**Finding the biaxial strain in its plane at which VAlTe4 (single layer) reached a chosen work function**

The question was at which biaxial strain in its plane VAlTe4 (single layer) would have a work function of 4.815 eV, to within 0.010 eV. Calculations with PBEsol in GPAW 26.7.0 were used to answer it. We were able to run the calculations at -1.6, -0.8, 0, +0.8 and +1.6 % and at no other settings.

A first run was made at 0 %. It gave 4.929 eV. The value was above the target. Since one run could not show the direction, a second run was made at −0.8 %, which gave 4.861 eV. A linear estimate from the last two runs put the target at about −1.34 %. The closest setting available was −1.6 %, and the run there gave 4.788 eV. In the end no available setting worked. The target, 4.815 eV, was between the values from −1.6 % and −0.8 %, and both missed the tolerance. The best of these was −1.6 % at 4.788 eV. A linear fit between the two results suggested about −1.30 %.

The table below gives every run that was made, in the order in which it was done.

```
strain (%)  work function (eV)
0                        4.929
−0.8                     4.861
−1.6                     4.788
```